The question here is at which share of Th replaced by Y the volume per atom of ThN (rock salt) reaches 16.15 Å³, within 0.10 Å³. We answer it with LDA calculations in VASP. We can run the calculation at 0, 25, 50, 75 and 100 %, and at no other setting.

We start at 0 % and obtain 16.65 Å³.

Because the first run already sat at the end of the range and came out too high, every remaining setting lies on one side of it. We therefore continued with 25 % and obtained 16.11 Å³.

Since this is within the tolerance, we stop here.